We want a crystal among 9 crystals of space group R-3m whose minimum direct gap is 10.6 eV to within 0.2 eV. Each candidate is calculated separately with DSH in VASP. The geometries come from a prior relaxation with r2SCAN.

The following table gives the mean atomic mass, already known, for each candidate.

| candidate | mean atomic mass (u) |
|---|---|
| AlAgO2 | 41.71 |
| ZnSnN2 | 53.03 |
| ZnGeN2 | 41.51 |
| LiAlO2 | 16.48 |
| AlAgS2 | 49.74 |
| ZnCN2 | 26.35 |
| AlAgSe2 | 73.20 |
| MgCN2 | 16.08 |
| BaCN2 | 44.34 |

Earlier calculations on crystals of space group R-3m show mean atomic masses and minimum direct gaps mostly moving in opposite directions: a higher mean atomic mass tends to come with a smaller minimum direct gap. The search relies on this.

The search starts with BaCN2, which yields 6.5 eV.

The last result is below the target, so LiAlO2 follows, whose mean atomic mass of 16.48 u is lower. It yields 10.6 eV.

The result meets the target, so this crystal ends the search.